The task is to identify, among 11 crystals that contain zinc, one with a density of 3.866 g/cm³ within 0.100 g/cm³. Calculations with PBE in ABINIT are carried out for one candidate at a time.

The search can draw on the mean atomic mass, which is known for each candidate and listed below.

| candidate | mean atomic mass (u) |
|---|---|
| Zn4SeS3 (R3m) | 55 |
| MgZn2TeS2 (P3m1) | 58 |
| MgZnF4 (I4_1md) | 28 |
| MgZn3S4 (P-43m) | 44 |
| ZnCdO2 (R3m) | 52 |
| ZnAu (CsCl type) | 131 |
| ZnSiP2 (I-42d) | 39 |
| ZnHgSe2 (P3m1) | 106 |
| Zn3HgTe4 (P-43m) | 113 |
| ZnHgTeSe (R3m) | 118 |
| ZnPbS2 (P-4m2) | 84 |

The choice among the candidates draws on earlier results for crystals that contain zinc, in which those with a higher mean atomic mass mostly also have a higher density.

The first candidate is Zn4SeS3, whose density comes out as 4.308 g/cm³.

Since the value exceeds the target, the next candidate was chosen with a lower mean atomic mass. This is ZnCdO2, at 52 u, and the result was 6.023 g/cm³.

The result for ZnCdO2 did not follow the rule of thumb and moved away from the target. The mean atomic mass is therefore not the sole determinant, and the search continues. Since the value exceeds the target, the next candidate was chosen with a lower mean atomic mass. This is MgZnF4, at 28 u, and the result was 3.887 g/cm³.

As this agrees with the target of 3.866 g/cm³, the crystal in question is the one sought, found after three runs.